This section determines, by PW91 calculations in VASP, the strain along the line at right angles to a shortest lattice vector under uniaxial stress for which the mean nearest-neighbour distance of WTe2 (single layer) is 2.7299 Å, within 0.0006 Å. No settings other than -1.6, -0.8, 0, +0.8 and +1.6 % are accessible to calculation.

The first run, at 0 %, gives 2.7419 Å. At this stage the result was too high. It is known that stretching a crystal usually moves its atoms apart. Accordingly, the search moved to -0.8 %, where the calculated value was 2.7360 Å. A linear estimate from the last two runs places the target near -1.63 %. The closest available setting is -1.6 %, which gives 2.7303 Å. As this is within the tolerance of the target value, no further runs were made. The search required three runs.

The following table gives all runs in order of execution.

```
strain (%),mean nearest-neighbour distance (Å)
0,2.7419
-0.8,2.7360
-1.6,2.7303
```